This record asks which of 10 crystals of space group P3m1 has a Debye temperature of 242.59 K, to within 9.00 K. The Debye temperature is calculated for one candidate at a time with PBEsol in GPAW 26.7.0. The candidates and their volumes per atom, as obtained in earlier calculations, are as follows:

```
candidate  volume per atom (Å³)
Zn2HgTe2S                 27.00
ZnHgSeS                   23.82
LiInS2                    22.48
Zn2CdHgS4                 22.02
Al3As2P                   22.12
NaLi5Sb2                  20.97
Al4As3P                   22.33
TaVC                      12.23
Zn3CdO4                   12.75
HfWC                      13.82
```

For crystals of space group P3m1, earlier results link a larger volume per atom to a lower Debye temperature in most cases, so candidates were chosen with this in mind. Starting with Al3As2P, the calculated Debye temperature is 419.04 K. To bring the value down, a candidate with a larger volume per atom is needed. Zn2HgTe2S, whose volume per atom is 27.00 Å³, gives 190.81 K. The value is below the target, so ZnHgSeS is chosen for its smaller volume per atom of 23.82 Å³. Its result is 202.27 K. Too low. Moving to a smaller volume per atom, the search takes Al4As3P, at 22.33 Å³, which returns 401.23 K. Draw a straight line through the last two results. It reaches the target near a volume per atom of 23.52 Å³. The closest remaining candidate is LiInS2 (22.48 Å³), and it gives 240.16 K. The search ends with this crystal, whose result is within the tolerance.